For MgZnO2 (P3m1), which share of Mg replaced by Cd brings the lattice parameter c to 5.404 Å, within 0.030 Å? We calculate it with PBEsol, using VASP 6.6.1. Any run has to use one of 0, 33.3, 66.7 and 100 %. Settings in between are not available.

The first run, at 0 %, gives 5.130 Å. The first run used a setting at the end of the range. Its result was too low. Only settings on one side remain. The next run uses 66.7 %. It gives 5.412 Å.

That is inside the tolerance. No further runs are needed. Between the runs, a setting of about 64.8 % would hit 5.404 Å exactly.